# Matching a wanted transverse speed of sound within a set of crystals of three elements

Which of 13 crystals of three elements has a transverse speed of sound of 4.84 km/s, within 0.10 km/s? The transverse speed of sound is calculated for one candidate at a time, with PET-OMat-S in UPET 0.3.1.

Earlier calculations give the volume per atom of each candidate. The table lists these values.

```
candidate	volume per atom (Å³)
In2Cu9Sn (P-3m1)	14.359
Ta3NbCo8 (P3m1)	12.646
Hf3Si3N8 (P-6)	13.670
VFeAs2 (P-3m1)	14.933
HfFe6Si6 (P6/mmm)	12.271
Sc2SiPb (Pmn2_1)	22.084
Y3TiN4 (Cmmm)	13.257
Mg3ZnO4 (Pm-3m)	9.789
MgSiP2 (I-42d)	21.176
V3Al2N (P4_132)	12.132
AlCu3Pt (R3m)	13.366
AlIn4Sb5 (R3m)	35.222
VCo2Si2 (I4/mmm)	12.507
```

Among crystals of three elements, a larger volume per atom mostly goes with a lower transverse speed of sound. This follows from earlier results and guides the search.

We start with AlIn4Sb5, which gives 1.85 km/s.

Since the value is too low, we move to a smaller volume per atom. The candidate is VFeAs2 (14.933 Å³), which gives 2.78 km/s.

This is too low, so the next candidate has a smaller volume per atom: Mg3ZnO4, with 9.789 Å³. It gives 4.89 km/s.

This is the crystal we were looking for. No more candidates are needed.